The aim is to find the share of Pt replaced by Ag at which the density of Pt (fcc) reaches 11.087 g/cm³, within 0.500 g/cm³. Calculations with PET-OMAD-S in UPET 0.3.1 answer this. Runs were possible only at the settings 0, 25, 50, 75 and 100 %.

A first calculation at 25 % returns 18.866 g/cm³. This is too high. One run does not show which direction to go, so a second run is made at 0 %. It gives 21.600 g/cm³. A straight line through the last two runs reaches the target at about 96 %. The nearest available setting is 100 %. It gives 10.790 g/cm³. This value meets the target of 11.087 g/cm³ within the tolerance. The search is complete.

Each run mentioned so far appears in the table below. Rows follow the order in which the runs were made.

| share replaced (%) | density (g/cm³) |
|---|---|
| 25 | 18.866 |
| 0 | 21.600 |
| 100 | 10.790 |